This section follows a search for the share of I replaced by Cl that brings the band gap of Cs2SnI6 (Fm-3m) to 1.653 eV, with a tolerance of 0.100 eV, based on PBE runs in PySCF 2.15.1. Runs are available at 0, 33.3, 50, 83.3 and 100 % and at no other settings, which means the setting in question can only be one of these.

At 50 %, the first value obtained is 0.765 eV. The result falls short of the target, and a second point is needed to tell which way to move. At 0 %, the value is 0.160 eV. The change took the value further from the target, so the next setting, 100 %, lies on the other side. It gives 2.601 eV. The runs at 50 % and 100 % fall on either side of the target, and a run at 83.3 %, between them, gives 1.611 eV. The result is within the tolerance of the target, which concludes the search.